Calculations with PET-OMAD-S+D3(BJ) in UPET locate the biaxial strain in the (010) plane that brings the density of La2TaSbO8 (Cm) to 7.21 g/cm³, within 0.02 g/cm³. Values exist only at -1, 0, +1 and +2 %, with no intermediate settings.

Run one, at +2 %, gives 6.90 g/cm³. The result is too low, and because stretching a crystal usually lowers its density, the correction points toward +1 %. The run there gives 7.01 g/cm³. By a straight line through the two latest runs, the target lies at about -0.8 %, so -1 % is next, giving 7.21 g/cm³. The result matches the target of 7.21 g/cm³ within the tolerance, so the search ends after three runs.